Finding the shear strain between [110] and [001] that gives BaLiF3 (cubic perovskite) a wanted minimum direct gap

For BaLiF3 (cubic perovskite), the minimum direct gap is to be brought to 6.47 eV, within 0.01 eV, by choosing the shear strain between [110] and [001]. Calculations with LDA in FLEUR MaX-R8.1 at different settings settle the question. The calculations use crystal structures that had already been relaxed with another method, PBEsol. Calculations are available only at 0, +1.5, +3 and +4.5 %, so the answer has to be chosen from among these settings.

At 0 %, the first run gives a value of 6.59 eV. We started at one end of the available settings, and the value there is too high. Only the settings on the opposite side can help, so the next run uses +1.5 % and yields 6.56 eV.

Since the last step helped without reaching the target, we continue in the same direction to +4.5 %. The result is 6.48 eV. The result agrees with 6.47 eV to within the tolerance, and no further runs are needed.